Identifying a crystal with a required density among crystals that contain magnesium

The aim of this search is to identify, among 14 crystals that contain magnesium, one whose density equals 4.232 g/cm³ to within 0.100 g/cm³. Each candidate was calculated individually with VASP 6.6.1 at the r2SCAN+rVV10 level.

The following table gives the known mean atomic mass for every candidate.

| candidate | mean atomic mass (u) |
|---|---|
| MgS (zinc blende) | 28.18 |
| NaMgAs (P4/nmm) | 40.74 |
| SrMgSe2 (P4/mmm) | 67.47 |
| BaMgIn3 (I-4m2) | 101.22 |
| MgSn2S3 (Immm) | 59.65 |
| MgPbS2 (P-6m2) | 73.91 |
| MgPb2S3 (Immm) | 89.15 |
| Mg2ZnCu3O6 (Pm) | 33.39 |
| Mg2Sc6N (Fm-3m) | 36.93 |
| Li2MgSnS4 (Pc) | 35.64 |
| BaMg2Bi2 (P-3m1) | 120.78 |
| MgSO (R3m) | 24.12 |
| Mg3CdSe4 (P-43m) | 62.65 |
| Mg4ZrN4 (P-43m) | 27.16 |

For crystals that contain magnesium, earlier calculations indicate that the density is mostly higher where the mean atomic mass is higher. This relation informed the order in which candidates were examined.

1. Starting with BaMgIn3, the calculated density is 5.796 g/cm³.
2. The value lies above the target. The next candidate, SrMgSe2, has a lower mean atomic mass of 67.47 u and yields 4.293 g/cm³.

This is the crystal sought, identified after two runs.